Setting the volume per atom of FeNi (P4/mmm) by varying the strain along [100] under uniaxial stress

The aim here is to find the strain along [100] under uniaxial stress at which the volume per atom of FeNi (P4/mmm) comes to 10.95 Å³, within 0.02 Å³. Each step is a PBEsol calculation run in the unnamed plane-wave code. Calculations are available only at -3, -1.5, 0, +1.5 and +3 %, so the answer has to be one of these settings.

We begin at 0 % and obtain 10.78 Å³. The value so far is too low. Since stretching a crystal usually gives it more volume, the next setting to try is +3 %, which gives 10.95 Å³. Since this is within the tolerance of the target value, the search is complete after two runs.